We seek the strain along [11-20] under uniaxial stress at which Zr4Al2CN (P-3m1) has a volume per atom of 16.421 Å³ (tolerance 0.020 Å³). The volume per atom is calculated with PBEsol, using VASP. We may carry out runs at -4.5, -3, -1.5 and 0 % and at no intermediate or additional settings.

We start at 0 % and obtain 16.546 Å³. The current result is too high. Given that stretching a crystal usually gives it more volume, -1.5 % is the sensible next choice, and it yields 16.411 Å³. This is within the tolerance of the target, so the search ends here.